The task is to pick out, from 13 crystals of four elements, a crystal whose maximum zone-centre phonon frequency without LO shift is 185 cm⁻¹ within 30 cm⁻¹. Candidates are run one after another with PET-MAD-S 1.6 in UPET. Each candidate's mean atomic mass, known beforehand, is listed below.

| candidate | structure | mean atomic mass (u) |
|---|---|---|
| Au2PdSn2Sb | P-4m2 | 143.26 |
| Si2Ge3PbN8 | C2 | 42.38 |
| NaYCdN2 | P-4m2 | 50.46 |
| Li2WGeSe6 | R3 | 74.42 |
| Sc3Al2InN6 | Amm2 | 32.31 |
| AlGa2In3Sb6 | Cm | 103.45 |
| Al2In4Sb5P | P3m1 | 96.08 |
| Sr2Ag2PbAs | P-6m2 | 112.18 |
| ZrTi2VC4 | Pmmm | 35.74 |
| ScAl2BSb4 | P3m1 | 74.60 |
| Cs2CdHgCl6 | Fm-3m | 79.15 |
| Cd6TeSe3S2 | P3m1 | 91.92 |
| Co2PtPbO4 | P2/m | 73.02 |

Guide for the search: among crystals of four elements, the mean atomic mass and the maximum zone-centre phonon frequency without LO shift have mostly moved in opposite directions in earlier results, a higher mean atomic mass going with a lower maximum zone-centre phonon frequency without LO shift. Started with AlGa2In3Sb6. Its maximum zone-centre phonon frequency without LO shift comes out at 305 cm⁻¹. That is above the target. Moved to a higher mean atomic mass with Sr2Ag2PbAs, at 112.18 u. Result: 165 cm⁻¹. Match found: this is the crystal that was looked for. Search closed.